## Controlling the band gap of Ti4Pb2O9F2 (C2/m) with the biaxial strain in the (010) plane

The question is at which biaxial strain in the (010) plane the band gap of Ti4Pb2O9F2 (C2/m) reaches 2.36 eV, within 0.01 eV. I answered it with optB88-vdW calculations in CP2K. Before these calculations, the structures had been relaxed with r2SCAN. The set of possible settings is fixed: -2, -1, 0, +1 and +2 %.

I started at 0 %, which gives 2.32 eV. This falls short of the target. A second run at +2 % is needed to see which way to move, and it gives 2.36 eV. At +2 % the result is 2.36 eV, so the target is met after two runs.